Target: a volume per atom of 17.28 Å³ for HfTi3O8 (Pm), within 0.03 Å³. Variable: biaxial strain in the (001) plane. Method: PBEsol in VASP 6.6.1. Runs are available only at -2, -1, 0, +1 and +2 %.

At +2 % the result is 17.65 Å³.

The last result was too high. Given that stretching a crystal usually gives it more volume, +1 % is chosen next. It yields 17.54 Å³.

A straight line through the last two runs reaches the target at about -1.4 %. The nearest available setting, -1 %, gives 17.29 Å³.

The result lies within tolerance. Total: three runs.